Using PBE in the unnamed code, we search for the pressure at which the lattice parameter a of Sc2AlInN4 (Cm) lies within 0.0080 Å of 10.4087 Å. The setting cannot be varied freely here, because results can be obtained at 0, 2.5, 5 and 10 GPa and at no other values.

Starting at 0 GPa, we find 10.4933 Å. So far the value is too high. Since pressure usually shortens the lattice parameters, the next setting should lie on the side that corrects this, and we therefore try 5 GPa, which gives 10.4101 Å. The result lies within the tolerance, and the search for 10.4087 Å is complete after two runs.